Which of the crystals of space group Pm-3m has the longitudinal speed of sound we need

To find a crystal with a longitudinal speed of sound of 8.27 km/s (within 0.20 km/s) among 14 crystals of space group Pm-3m, I ran PBEsol calculations in VASP, one candidate after another. For each candidate, the mean nearest-neighbour distance is known from earlier work, and I've listed it below.

```
candidate  mean nearest-neighbour distance (Å)
Sc3PbS4                                  2.685
Ca3CdF8                                  2.347
K4HBr3                                   3.223
Pb4SeS3                                  2.981
HfTi3C4                                  2.194
Sr4Te3S                                  3.241
RbNa3F4                                  2.516
Sc4BiSb3                                 2.922
Cd3PbTe4                                 3.057
Na4Br3Cl                                 2.922
LuTi3N4                                  2.169
Cs4ClF3                                  3.150
Rb3AuO                                   2.966
NbV3C4                                   2.111
```

Past results for crystals of space group Pm-3m show the mean nearest-neighbour distance and longitudinal speed of sound moving in opposite directions for the most part, with a larger mean nearest-neighbour distance generally meaning a lower longitudinal speed of sound. That shaped the order of the search.

The first candidate was Sc4BiSb3, with a longitudinal speed of sound of 4.32 km/s.

That is too low, so the next candidate had a smaller mean nearest-neighbour distance: HfTi3C4, at 2.194 Å. It gave 8.34 km/s.

So this is the crystal in question, and the search ended after two runs.